### Screening crystals of three elements for a given density

Which of these 15 crystals of three elements comes to a density of 5.07 g/cm³, within 0.50 g/cm³? Each is calculated in turn with PBEsol using VASP 6.6.1. The candidates and their known mean atomic masses are as follows.

<table>
<tr><th>candidate</th><th>structure</th><th>mean atomic mass (u)</th></tr>
<tr><td>LaIO</td><td>P4/nmm</td><td>93.9</td></tr>
<tr><td>Sc5In3N8</td><td>Cmm2</td><td>42.6</td></tr>
<tr><td>LiPF4</td><td>P-43m</td><td>19.0</td></tr>
<tr><td>CsSc2P2</td><td>I4/mmm</td><td>57.0</td></tr>
<tr><td>TiAlPt4</td><td>F-43m</td><td>142.5</td></tr>
<tr><td>Na4MgAg</td><td>I422</td><td>37.4</td></tr>
<tr><td>Zn7Se3S4</td><td>R3m</td><td>58.8</td></tr>
<tr><td>LuHgSn</td><td>half-Heusler</td><td>164.8</td></tr>
<tr><td>ZrPtSi2</td><td>Pmc2_1</td><td>85.6</td></tr>
<tr><td>Zr7P4O8</td><td>P-1</td><td>46.9</td></tr>
<tr><td>AlB5O</td><td>C2/m</td><td>13.9</td></tr>
<tr><td>Co2IrRu</td><td>P4/mmm</td><td>102.8</td></tr>
<tr><td>Ti3NbGe4</td><td>Pmmm</td><td>65.9</td></tr>
<tr><td>CdCo4O5</td><td>Cm</td><td>42.8</td></tr>
<tr><td>Zr6ZnNi</td><td>Pm-3</td><td>83.9</td></tr>
</table>

Previous work on crystals of three elements shows that their mean atomic masses and densities mostly increase together, which guides the selection.

1. The calculation for Na4MgAg, the first candidate, gives 2.15 g/cm³.
2. The last value is too low. A higher mean atomic mass points to Ti3NbGe4, at 65.9 u, which gives 6.93 g/cm³.
3. The last two results, joined by a straight line, reach the target at a mean atomic mass of about 54.8 u. Next comes CsSc2P2, the closest left at 57.0 u, which gives 3.21 g/cm³.
4. Since the value falls short of the target, Zn7Se3S4 follows, with a higher mean atomic mass of 58.8 u. It yields 4.75 g/cm³.

Its value matches the target of 5.07 g/cm³ within the tolerance, so this is the crystal the search looked for.